## Targeting a prescribed maximum zone-centre phonon frequency without LO shift of ScVMo2 (P2/m) via the biaxial strain in the (010) plane

Calculations with PET-MAD-S 1.6 (UPET) are used to find the biaxial strain in the (010) plane that brings the maximum zone-centre phonon frequency without LO shift of ScVMo2 (P2/m) to 309 cm⁻¹, within 2 cm⁻¹. Calculations are available only at the following settings: -1.5, 0, +1.5 and +3 %.

Starting at +1.5 %, the calculation returns 297 cm⁻¹. The value falls short of the target, and the direction of change is not yet known. A run at +3 % gives 287 cm⁻¹. A straight line through the last two runs reaches the target at about -0.3 %. The nearest available setting, 0 %, gives 306 cm⁻¹. Proceeding in the same direction to -1.5 % gives 315 cm⁻¹. The search ends without a match. Adjacent settings -1.5 % and 0 % bracket the target of 309 cm⁻¹, yet both results fall outside the tolerance. The nearest result is 306 cm⁻¹, from 0 %, and a straight line between the two reaches the target near -0.5 %.